To establish the biaxial strain in the (010) plane that gives Mg3ZnO4 (Pmm2) an in-plane stress of 2.677 GPa (tolerance 0.300 GPa), a series of PBEsol calculations was performed with VASP. Runs are available at -1.5, -0.75, +0.75 and +1.5 % and at no other settings.

An initial calculation at -0.75 % returned -2.014 GPa. It is known that more stretching needs more tensile stress. With the current value too low, the search moved to +0.75 %, where the result was 1.820 GPa. The value moved towards the target without reaching it. A further calculation at +1.5 % returned 3.468 GPa. No setting met the tolerance. The target of 2.677 GPa lies between the results for +0.75 % and +1.5 %, which are neighbouring settings, but neither result is close enough. The nearer of the two is +1.5 %, with 3.468 GPa, and linear interpolation between them places the target at about +1.14 %.

All of the runs discussed so far are collected in the following table, in the sequence in which they were performed.

\begin{tabular}{lr}
\hline
strain (\%) & in-plane stress (GPa) \\
\hline
-0.75 & -2.014 \\
0.75 & 1.820 \\
1.5 & 3.468 \\
\hline
\end{tabular}